Which of 9 crystals that contain magnesium has a Debye temperature of 172.6 K, within 20.0 K? The search answers this by calculating one candidate at a time with PET-MAD-S 1.6 in UPET 0.3.1. The following table gives the mean nearest-neighbour distance of each candidate. The values come from earlier calculations.

```
candidate,structure,mean nearest-neighbour distance (Å)
Mg2ZnCdS4,Cm,2.4057
Mg3Hg2S5,I-4m2,2.4878
NaMgF3,Pnma,2.0369
MgHg4S5,I-4,2.5111
Mg2ZnSeS2,Cm,2.4024
MgAlInTe2S2,C2,2.4347
MgO,wurtzite,1.9716
Mg2AlIn,P2/m,3.0175
LuMg,WC type,3.3206
```

The choice of candidates is guided by earlier results. For crystals that contain magnesium, those with a larger mean nearest-neighbour distance mostly have a lower Debye temperature.

MgO is calculated first. It gives 577.5 K. The result is too high. So the search turns to a larger mean nearest-neighbour distance. The choice is Mg2AlIn, at 3.0175 Å. Its result is 310.4 K. This is above the target. The next crystal is LuMg, whose mean nearest-neighbour distance of 3.3206 Å is larger. It gives 169.0 K. The target of 172.6 K is reached within the tolerance. This crystal is the answer, found after three runs.